**Adjusting the biaxial strain in the (001) plane to reach a target in-plane stress in Ga2SbAs (P-4m2)**

For Ga2SbAs (P-4m2), we want to find the biaxial strain in the (001) plane at which the in-plane stress comes to 2.2 GPa, within 0.2 GPa. We answer this with calculations using LDA in CP2K 2026.2. It helps to know from the start that runs are possible only at -2.4, -1.2, +1.2 and +2.4 % and at no setting in between.

The first run, at +1.2 %, gives 1.1 GPa. At this point the result is too low. Here a basic fact helps us: more stretching needs more tensile stress. Following it, we choose +2.4 % for the next run and obtain 2.2 GPa. That result lies within the tolerance, and we can stop here. The search took two runs.